For TaNbP4 (Cm), the task is to find the strain along [100] under uniaxial stress at which the volume per atom comes to 15.949 Å³, give or take 0.020 Å³. The runs were done with WC in SIESTA 5.4.2. Since the calculations can only be done at 0, +1.2, +2.4 and +3.6 %, the question really comes down to which of these settings gets closest.

I started at 0 %, which gives 15.748 Å³. The current result is too low, and stretching a crystal usually gives it more volume. Putting those two together, the next setting to try was +1.2 %. It gave 15.856 Å³. The last two points, joined by a straight line, hit the target at about +2.2 %. The nearest setting to that is +2.4 %, which comes out at 15.963 Å³. That is within the tolerance, so the search stops here.